Search among crystals of space group Amm2 for a given minimum direct gap

The question here is which of 11 crystals of space group Amm2 has a minimum direct gap of 1.327 eV, within 0.100 eV. I calculated the minimum direct gap for one candidate at a time with PBEsol in VASP.

The volume per atom of each candidate is known from earlier calculations and is listed in the following table.

```json
[
  {"candidate": "KLaHf2O6", "volume per atom (Å³)": 13.64},
  {"candidate": "HfTi3O8", "volume per atom (Å³)": 10.95},
  {"candidate": "Al2GaInP4", "volume per atom (Å³)": 21.52},
  {"candidate": "ZnCd3Te2Se2", "volume per atom (Å³)": 29.57},
  {"candidate": "CrMoO6", "volume per atom (Å³)": 13.71},
  {"candidate": "TaNb2VO10", "volume per atom (Å³)": 16.28},
  {"candidate": "HfPN3", "volume per atom (Å³)": 14.18},
  {"candidate": "Cs2PdBr3Cl", "volume per atom (Å³)": 39.43},
  {"candidate": "ZrGePb2O6", "volume per atom (Å³)": 13.48},
  {"candidate": "KYHf2O6", "volume per atom (Å³)": 13.56},
  {"candidate": "Ca2ZrSnO6", "volume per atom (Å³)": 13.65}
]
```

For crystals of space group Amm2, earlier results indicate that the minimum direct gap is mostly smaller where the volume per atom is larger. I chose the candidates accordingly.

A first calculation for Ca2ZrSnO6 gave 3.253 eV. As the result was above the target, the next candidate needed a larger volume per atom. ZnCd3Te2Se2, with 29.57 Å³, gave 0.391 eV. From the last two results, a linear estimate pointed to a volume per atom of about 24.36 Å³. Among the remaining candidates, Al2GaInP4 was closest, with 21.52 Å³, and its result was 1.292 eV. With this result inside the tolerance, this crystal is the one sought, found after three runs.